Which of 12 point defects in crystals that contain selenium has a change in volume per atom of −0.991 %, within 0.200 %? The change in volume per atom is calculated with r2SCAN+rVV10 in VASP, one candidate at a time.

The distance to the site's neighbours of each candidate is known from earlier calculations:

| candidate | crystal structure | defect | mean distance to neighbours (Å) |
|---|---|---|---|
| GeSnSe2 | Pmn2_1 | 25% Al | 2.45 |
| NbW3Se8 | Pmm2 | Mo-doped, cell of 24 atoms | 2.54 |
| Al2Se2BrCl | Pmm2 | 25% Sb, −1.2% biaxial strain in the (001) plane | 2.68 |
| Ga2TeSe | P6_3mc | Bi-doped, +0.8% biaxial strain in the (0001) plane, cell of 32 atoms | 2.71 |
| HfSe2 | CdI2 type | Pb-doped, cell of 27 atoms | 2.83 |
| WSe2 | P6_3/mmc | Cr-doped, cell of 24 atoms | 2.46 |
| HfSn2SeS5 | P3m1 | 20% Sb | 3.03 |
| TiMoTe2Se2 | P3m1 | 25% I | 2.83 |
| Pt2Se3S | P3m1 | 8.33% Br | 2.68 |
| Al4TeSe2S | P3m1 | Bi-doped, cell of 32 atoms | 2.68 |
| W2SeS3 | P3m1 | 12.5% Ta | 2.49 |
| WMoSe2S2 | P-6m2 | As-doped, cell of 24 atoms | 2.53 |

In earlier results for point defects in crystals that contain selenium, distances to the site's neighbours and changes in volume per atom mostly rise together: a larger distance to the site's neighbours, a larger change in volume per atom. The selection follows this trend.

GeSnSe2 with 25% Al comes first and gives −1.752 %. Since that is too low, As-doped WMoSe2S2, with a larger distance to the site's neighbours of 2.53 Å, is next. Result: −0.120 %. A straight line through the last two results puts the target at a distance to the site's neighbours of about 2.49 Å. Nearest among the rest is W2SeS3 with 12.5% Ta (2.49 Å), which gives 0.541 %. The result for W2SeS3 with 12.5% Ta moved away from the target, against the rule of thumb, so the distance to the site's neighbours is not all that matters. Since that is too high, Cr-doped WSe2, with a smaller distance to the site's neighbours of 2.46 Å, is next. Result: −0.871 %. This crystal is the one sought, and the search ends here.